# Selection among crystals that contain germanium by maximum zone-centre phonon frequency without LO shift

The target is a maximum zone-centre phonon frequency without LO shift of 494.5 cm⁻¹, within 20.0 cm⁻¹. The candidates are 13 crystals that contain germanium. One candidate at a time is calculated with r2SCAN in GPAW 26.7.0.

Already known for all candidates is the mean atomic mass. It appears in the table.

| candidate | structure | mean atomic mass (u) |
|---|---|---|
| SiGe | P1 | 50.4 |
| InGe | zinc blende | 93.7 |
| SiGe3 | R3m | 61.5 |
| SiGe | Cm | 50.4 |
| SiGe | wurtzite | 50.4 |
| HfNiGe | half-Heusler | 103.3 |
| SiGe2 | Imm2 | 57.8 |
| ZnCd2Ge | F-43m | 90.7 |
| GeSn | zinc blende | 95.7 |
| SiGe5 | I-4m2 | 65.2 |
| Fe2CoGe | F-43m | 60.8 |
| Ge2TeSe | P4/mmm | 88.0 |
| Si3Ge | Pmn2_1 | 39.2 |

The choice of candidate follows a rule for crystals that contain germanium. In earlier results, a higher mean atomic mass mostly came with a lower maximum zone-centre phonon frequency without LO shift.

1. The search starts with SiGe (wurtzite). The result is 415.3 cm⁻¹.
2. The value is too low. The search moves to a lower mean atomic mass. For Si3Ge, with 39.2 u, the result is 497.8 cm⁻¹.

With 497.8 cm⁻¹, Si3Ge lies within the tolerance. The search is complete after two runs.